### Selecting from crystals that contain sulfur by band gap

We look among 11 crystals that contain sulfur for one with a band gap of 1.54 eV, within 0.08 eV. The band gap is calculated for one candidate at a time, with HSE06+D3 in VASP. Known values of mean nearest-neighbour distance from earlier calculations:

| candidate | mean nearest-neighbour distance (Å) |
|---|---|
| InS (P6_3/mmc) | 2.5152 |
| GeS2 (P2_1/c) | 2.2145 |
| H5C5SN3 (P-1) | 1.1795 |
| GeSeS (P2_1/c) | 2.2665 |
| TiS3 (P2_1/m) | 2.2260 |
| TiS2 (CdI2 type) | 2.4048 |
| Zr2Se3S (P-3m1) | 2.6304 |
| Sn4TeS7 (P3m1) | 2.5890 |
| Pt3SnS8 (P-3m1) | 2.3897 |
| Mg2Ga2Te2S3 (P-3m1) | 2.4280 |
| ZrSeS (P1) | 2.5946 |

The choice follows a trend from earlier results for crystals that contain sulfur: where the mean nearest-neighbour distance is larger, the band gap is mostly smaller.

We start with H5C5SN3. It gives 3.09 eV. Too high, so a crystal with a larger mean nearest-neighbour distance is tried: GeS2, at 2.2145 Å, which gives 3.70 eV. Against expectation, GeS2 moved the result away from the target. Mean nearest-neighbour distance is only part of the picture. The search continues. Since the value is too high, we try Zr2Se3S. Its mean nearest-neighbour distance of 2.6304 Å is larger. The result is 1.11 eV. Linear estimate: a mean nearest-neighbour distance of about 2.5614 Å. Nearest remaining candidate: Sn4TeS7, at 2.5890 Å. Result: 1.54 eV. The tolerance is met. The search is complete after four runs.